Using PBE in GPAW, we went through 11 crystals of space group Pmn2_1 that contain phosphorus one candidate at a time, looking for one with a band gap of 0.59 eV, within 0.06 eV. The mean atomic mass of each candidate is already available, as the following table shows.

| candidate | mean atomic mass (u) |
|---|---|
| Ru2SbP | 88.72 |
| Al2AsP | 39.96 |
| Ga2AsP | 61.34 |
| Co2ReMoP2 | 77.00 |
| Al2SbP | 51.67 |
| FePCl | 40.76 |
| AlInAsP | 61.92 |
| In2AsP | 83.88 |
| MnFeNi2P2 | 48.35 |
| GaAlP2 | 39.66 |
| RuAsP | 68.99 |

Among crystals of space group Pmn2_1 that contain phosphorus, a higher mean atomic mass has mostly gone together with a smaller band gap in earlier results. This trend guides which candidate we try next. The first candidate is MnFeNi2P2, with a band gap of 0.00 eV. Being below the target, this calls for a candidate with a lower mean atomic mass. GaAlP2, at 39.66 u, gives 1.67 eV. A straight line through the last two results puts the target at a mean atomic mass of about 45.28 u. Of the candidates left, FePCl comes nearest, with 40.76 u, and it gives 0.63 eV. This is within the tolerance of the target value, so this crystal is the one we were looking for, found after three runs.